Target: a maximum zone-centre phonon frequency without LO shift of 278.73 cm⁻¹ ± 2.00 cm⁻¹ for CsLaCl4 (R-3m). Parameter varied: pressure. Method: WC, SIESTA. The protocol allows calculations at 0, 1.5, 3, 4.5 and 6 GPa and at no intermediate or further settings.

The first run is made at 0 GPa and gives 246.64 cm⁻¹. Since the result at the extreme setting was already too low, the search continues on the one remaining side with 1.5 GPa, which gives 257.58 cm⁻¹.

On a linear estimate the target lies at about 4.4 GPa. Of the settings available, 4.5 GPa is nearest. It gives 273.90 cm⁻¹. A straight line through the last two runs reaches the target at about 5.4 GPa. The nearest available setting is 6 GPa, which gives 279.58 cm⁻¹. The result agrees with the target of 278.73 cm⁻¹ to within the tolerance, so the search is complete after four runs.